## The pressure that gives AlCuPt (Imma) a chosen density

We seek the pressure for which the density of AlCuPt (Imma) equals 11.498 g/cm³ within 0.030 g/cm³. The calculations are done with PET-OMat-S using UPET 0.3.1. Calculations could be carried out at 0, 2.5, 5 and 10 GPa and at no other settings.

At 5 GPa, the calculation yields 11.840 g/cm³. The value obtained so far is too high. Since pressure raises the density, the search moves to 2.5 GPa. This run gives 11.675 g/cm³. By a linear estimate, the target lies at roughly -0.2 GPa. The run is made at 0 GPa, the nearest available setting. It returns 11.501 g/cm³. The run at 0 GPa gives 11.501 g/cm³, which is close enough to 11.498 g/cm³. This concludes the search.

The runs described above are summarised here in the order in which they were performed.

```
pressure (GPa)  density (g/cm³)
5                        11.840
2.5                      11.675
0                        11.501
```